I wanted to find the pressure at which TiCoSb (half-Heusler) has a minimum direct gap of 1.92 eV (tolerance 0.01 eV), so I ran FLEUR with PBEsol at several settings. Of all the settings, only 0, 2, 4 and 8 GPa are open to me for runs.

At 0 GPa, the first result was 1.81 eV. The value from my first run was too low, and that run had used the last setting available in that direction. That left one side only, so I tried 2 GPa and got 1.84 eV. The last two runs, joined by a straight line, point to about 7.3 GPa. I went with 8 GPa, the closest I could do, which gave 1.92 eV. That falls within the tolerance, so I did not need further runs. It took three runs in all.